We look for the pressure that brings the volume per atom of ZnSe (zinc blende) to 22.834 Å³ within 0.040 Å³, calculating with PET-OMat-S in UPET 0.3.1. The possible settings for a run are limited to 0, 0.5, 1, 1.5 and 2 GPa, so the answer has to be found among these values.

A first calculation at 1 GPa returns 23.231 Å³.
The value so far is too high. Since pressure lowers the volume per atom, the next run moves to 1.5 GPa, which gives 23.041 Å³.
Assuming a straight-line dependence through the last two runs, the target would be met at about 2.04 GPa. At 2 GPa, the nearest available setting, the result is 22.861 Å³.
With this the target of 22.834 Å³ is met within the tolerance, and the search is complete.